### SiGe (zinc blende): adjusting the pressure to reach a given mean nearest-neighbour distance

Using LAMMPS 22 Jul 2025 and Tersoff, we look for the pressure at which the calculated mean nearest-neighbour distance of SiGe (zinc blende) equals 2.3755 Å, allowing a deviation of 0.0030 Å. Keep in mind that runs are available only at 0, 2, 4 and 6 GPa, so the answer has to be one of these values.

Our first run is at 0 GPa, and it comes out at 2.3996 Å. Since the value is too high and pressure usually brings the atoms closer together, there is no need to test settings on the other side. The next run, at 4 GPa, produces 2.3660 Å. A linear estimate from the last two runs puts the target at roughly 2.9 GPa. The nearest setting available is 2 GPa, which gives 2.3820 Å. No available setting meets the target of 2.3755 Å. It lies between the results for the neighbouring settings 2 GPa and 4 GPa, yet both miss it by more than the tolerance allows. Of these, 2 GPa comes closest with 2.3820 Å, while linear interpolation between them places the target at roughly 2.8 GPa.

The runs discussed so far are summarised below, in the sequence in which they were performed.

\begin{tabular}{lr}
\hline
pressure (GPa) & mean nearest-neighbour distance (Å) \\
\hline
0 & 2.3996 \\
4 & 2.3660 \\
2 & 2.3820 \\
\hline
\end{tabular}